For Al2AsP (R3m), the mean nearest-neighbour distance should come to 2.418 Å, within 0.001 Å, and the task is to find the biaxial strain in the (11-20) plane that does this. Calculations are made with PBEsol in VASP. For reference, the settings that can be run are 0, +0.75, +1.5 and +2.25 %. Values in between cannot be computed directly.

At +0.75 % the result is 2.401 Å. So far the result is too low. It is known that stretching a crystal usually moves its atoms apart. That points to +2.25 % as the next setting, and it gives 2.418 Å. This meets the target of 2.418 Å within the tolerance, which ends the search.